### Finding a crystal with a set elastic constant C11 among crystals of space group I4mm

Goal: find, among 11 crystals of space group I4mm, a crystal whose elastic constant C11 is 298.4 GPa give or take 10.0 GPa. Method: PET-MAD-S 1.6, code: UPET 0.3.1, one crystal per run. The following table collects the formation energy of the candidates from earlier calculations.

| candidate | formation energy (eV/atom) |
|---|---|
| TiW2Si5Ge | -0.29 |
| ZrHfCu | -0.14 |
| HfNbVN3 | -1.43 |
| SrZnSi3 | -0.18 |
| Ta2W2Mo | -0.10 |
| Hf2NbC2N | -1.28 |
| AlGaInSb3 | -0.01 |
| HfTaNbN3 | -1.41 |
| SrAgSi3 | -0.18 |
| MoSiGe | -0.26 |
| LaIrPb3 | -0.28 |

To pick candidates we lean on earlier results for crystals of space group I4mm: those with a higher formation energy mostly have a lower elastic constant C11.

We begin with HfNbVN3 and obtain 440.4 GPa.

To bring the value down we choose a higher formation energy: HfTaNbN3 has -1.41 eV/atom and gives 429.4 GPa.

Too high. The next candidate is Hf2NbC2N, with a higher formation energy of -1.28 eV/atom, and it gives 472.4 GPa.

The result for Hf2NbC2N moved away from the target, against the rule of thumb, so the formation energy is not all that counts. We carry on with the search. To bring the value down we choose a higher formation energy: TiW2Si5Ge has -0.29 eV/atom and gives 294.0 GPa.

This is close enough to the target of 298.4 GPa, and the search ends with this crystal after four runs.